The task is to find the thickness of a film with (100) faces that brings the mean nearest-neighbour distance of CuAu2Pt3 (C2/m) to 2.618 Å, within 0.003 Å. Calculations with PET-MAD-S 1.6 in UPET answer it. We restrict the search to 4.3, 8.6, 12.9 and 17.3 Å, since the setup allows runs at these settings only.

The first run, at 12.9 Å, gives 2.665 Å.
We are above the target, but one result cannot show the direction. A second run at 17.3 Å gives 2.674 Å.
We moved the wrong way. A run on the other side, at 4.3 Å, gives 2.619 Å.
The result matches 2.618 Å within the tolerance, and the search stops after three runs.

The following table collects every run from the steps above in the order we carried them out.

```
thickness (Å)  mean nearest-neighbour distance (Å)
12.9                                         2.665
17.3                                         2.674
4.3                                          2.619
```